Among 12 films with (11-20) faces, I look for a surface energy of 0.821 J/m² within 0.100 J/m². Each candidate is calculated in turn with r2SCAN in VASP 6.6.1.

From earlier calculations, I have the following values of mean nearest-neighbour distance for the candidates.

| candidate | crystal structure | film | mean nearest-neighbour distance (Å) |
|---|---|---|---|
| CsLuS2(11-20) | R-3m | 5.9 Å | 2.83 |
| HfB2(11-20) | P6/mmm | 9.4 Å | 2.01 |
| ZrHfSe4(11-20) | R-3m | 9.9 Å | 2.62 |
| V2SiS2N2(11-20) | P-6m2 | 4.5 Å | 1.96 |
| SnPb2Te2Se(11-20) | P-3m1 | 4.4 Å | 2.89 |
| SrHfSb2(11-20) | R-3m | 8.4 Å | 2.93 |
| TaNbC(11-20) | P3m1 | 6.2 Å | 2.11 |
| TaSi2C3(11-20) | P3m1 | 8.5 Å | 1.80 |
| AlGa4As5(11-20) | R3m | 4.0 Å | 2.39 |
| Al3NiCu(11-20) | P-3m1 | 4.1 Å | 2.42 |
| NaTaN2(11-20) | R-3m | 9.3 Å | 2.08 |
| Sn3Te2Se(11-20) | P-3m1 | 8.7 Å | 2.87 |

Among films with (11-20) faces, a larger mean nearest-neighbour distance has mostly gone with a lower surface energy in earlier results, and I rely on this to choose among the candidates.

The first candidate is TaNbC(11-20), for which I obtain 3.517 J/m². The result exceeds the target. I therefore choose SrHfSb2(11-20), whose mean nearest-neighbour distance is larger at 2.93 Å, and obtain 0.771 J/m². This crystal is the one sought, as its value is close enough to 0.821 J/m² to meet the tolerance.